# Searching crystals that contain lithium for a given maximum zone-centre phonon frequency without LO shift

Find, among 12 crystals that contain lithium, one with a maximum zone-centre phonon frequency without LO shift of 531.4 cm⁻¹ within 30.0 cm⁻¹. Each candidate is calculated in turn with SevenNet-l3i5 in SevenNet 0.13.0.

From earlier calculations, the candidates have the following values of volume per atom.

```
candidate,volume per atom (Å³)
Li4Ti2SiSnO10 (P-4m2),11.440
NaLiSe (half-Heusler),22.773
Li2InSn (Heusler),20.060
NaLiBi2O6 (R3),14.088
BaLiAs (P-6m2),27.743
LiPbOF (P4/nmm),13.283
Li7InO4 (Pmmm),11.495
Na3LiS4 (P-6m2),21.270
Li2Al3CuO6 (C2/m),9.197
LiReO4 (Fd-3m),14.450
LiScCu2O4 (P4/mmm),10.387
KLiTa2O6 (Cmmm),12.708
```

Earlier results for crystals that contain lithium show volume per atom and maximum zone-centre phonon frequency without LO shift mostly moving in opposite directions: a larger volume per atom, a lower maximum zone-centre phonon frequency without LO shift. The next candidate is chosen accordingly. Calculating Li2Al3CuO6 first yields a maximum zone-centre phonon frequency without LO shift of 715.8 cm⁻¹. Since the value is too high, LiPbOF follows, its volume per atom being larger at 13.283 Å³. It yields 551.7 cm⁻¹. This crystal meets the tolerance and ends the search.